Among 11 crystals of space group I-4 I want to find one with a Young's modulus of 205.4 GPa, within 7.0 GPa. The Young's modulus is computed with GFN1-xTB in tblite for one candidate after another. For each candidate the mean nearest-neighbour distance is already available from earlier calculations. I list them here.

| candidate | mean nearest-neighbour distance (Å) |
|---|---|
| TiSi5N8 | 1.7701 |
| Al4GaP5 | 2.4048 |
| In5As4P | 2.6059 |
| Al4GaAs4P | 2.3986 |
| TiSi4GeN8 | 1.7732 |
| Si5CN8 | 1.6744 |
| ZrSi5N8 | 1.7788 |
| Al5SbP4 | 2.3948 |
| Ga5As4P | 2.4715 |
| Si4GePbN8 | 1.7899 |
| In4As2PN | 2.3863 |

Earlier results tell me that, for crystals of space group I-4, the Young's modulus mostly goes down when the mean nearest-neighbour distance goes up. This guides which candidate I try next. I start with Al4GaAs4P, whose Young's modulus comes out at 79.9 GPa. Too low, then. I move to ZrSi5N8, whose mean nearest-neighbour distance is smaller at 1.7788 Å, and get 161.5 GPa. Since the value lies below the target, I choose a crystal with a smaller mean nearest-neighbour distance. This is Si5CN8 (1.6744 Å), which gives 294.9 GPa. A straight line through the last two results puts the target at a mean nearest-neighbour distance of about 1.7444 Å. Of the crystals left, TiSi5N8 comes nearest, at 1.7701 Å, and it gives 213.5 GPa. Drawing a straight line through the two latest points, I expect the target at a mean nearest-neighbour distance of about 1.7796 Å. I take TiSi4GeN8, at 1.7732 Å, the nearest one left, and obtain 202.0 GPa. This is close enough to the target of 205.4 GPa, so I stop here with this crystal after five runs.